**GaInAs2 (Cm): finding the share of In replaced by Al that gives the wanted density**

Using r2SCAN in VASP, I searched for the share of In replaced by Al at which GaInAs2 (Cm) has a density of 4.508 g/cm³, to within 0.050 g/cm³. The available runs cover 0, 33.3, 66.7 and 100 % and nothing in between.

My first calculation is at 33.3 %. It gives 5.142 g/cm³. The value is too high. With a single run I cannot tell the direction, so I make a second run at 100 %, which gives 4.487 g/cm³. That is within the tolerance, so I ended the search here after two runs. An interpolation between the runs puts exactly 4.508 g/cm³ at about 97.9 %.